We look for a crystal among 15 sheets that contain bismuth whose electron affinity is 4.661 eV, to within 0.040 eV. Candidates are calculated one by one with PBE in Quantum ESPRESSO.

For each candidate, the mean nearest-neighbour distance from earlier calculations is as follows.

```
candidate,mean nearest-neighbour distance (Å)
BiSbI6,3.0684
BiSBr,2.8543
BiI3,3.1204
BiCl3,2.7562
BiSbTeSe2,2.9258
GeBiSbS4,2.5554
Bi2Te2Se,3.0792
Bi6Te6Se2S,3.0654
Bi2Te3,3.1214
BiSbTe3,3.0810
BiBr3,2.9076
Bi2Se3,2.9233
LiBiCl4,2.6886
GeBiSbTe4,2.9714
GeBiSbSe4,2.7252
```

Among sheets that contain bismuth, a larger mean nearest-neighbour distance has mostly gone with a smaller electron affinity in earlier results. We use this to pick the next candidate.

For the first candidate, BiCl3, the electron affinity comes out as 4.470 eV. The value lies below the target. The next candidate, LiBiCl4, has a smaller mean nearest-neighbour distance of 2.6886 Å and yields 4.657 eV. This crystal meets the target of 4.661 eV, and the search stops after two runs.